### Which biaxial strain in its plane gives the wanted minimum direct gap for ZrHfSe4 (single layer)

Target: a minimum direct gap of 0.94 eV for ZrHfSe4 (single layer), within 0.02 eV. I vary the biaxial strain in its plane and calculate with r2SCAN, using VASP 6.6.1. The geometries come from an earlier PBEsol relaxation. I have no settings other than 0, +0.8, +1.6 and +2.4 % to work with.

I begin with 0 % and get 0.74 eV.

I started at one end of the available settings and the value was too low. Every remaining setting lies on one side. With +0.8 % the value is 0.85 eV.

A linear estimate gives about +1.45 %. I take +1.6 %, the nearest setting, and get 0.95 eV.

This is close enough to 0.94 eV. The search ends after three runs.

The table lists every run so far, in the order of execution.

| strain (%) | minimum direct gap (eV) |
|---|---|
| 0 | 0.74 |
| 0.8 | 0.85 |
| 1.6 | 0.95 |